Here's the question. We have 10 crystals of space group P3m1. Which one has an elastic constant C12 of 24.7 GPa, within 6.0 GPa? We calculate the elastic constant C12 with PET-OMat-S in UPET 0.3.1, one candidate at a time.

First, the mean nearest-neighbour distance of each candidate. These come from earlier calculations.

| candidate | mean nearest-neighbour distance (Å) |
|---|---|
| NiAgAu4Sn6 | 2.7689 |
| GaBN2 | 1.6626 |
| SiGe4Sn | 2.4926 |
| Zn2Hg2TeS3 | 2.4941 |
| ZrTaC | 2.2393 |
| HfTa3Al2C2 | 2.3632 |
| ZnCdTe2 | 2.7295 |
| TiNbV2N4 | 2.0066 |
| MgCd5Se4S2 | 2.6150 |
| Be2CdHgSe4 | 2.3559 |

Earlier results on crystals of space group P3m1 tell us something. Mean nearest-neighbour distances and elastic constants C12 mostly move in opposite directions there. A larger mean nearest-neighbour distance points to a lower elastic constant C12. That guides the search.

Start with GaBN2. It comes out at 172.3 GPa. Too high. So next we want a larger mean nearest-neighbour distance. That's Be2CdHgSe4, at 2.3559 Å. It gives 35.7 GPa. Linear estimate: a mean nearest-neighbour distance of about 2.4117 Å. Closest remaining: HfTa3Al2C2, at 2.3632 Å. Value: 94.9 GPa. The result for HfTa3Al2C2 moved away from the target. That goes against the rule of thumb. So the mean nearest-neighbour distance isn't all that counts. We keep going. Since the value is too high, the next candidate is ZnCdTe2, with a larger mean nearest-neighbour distance of 2.7295 Å. Its result is 29.0 GPa. This crystal fits. The search ends here.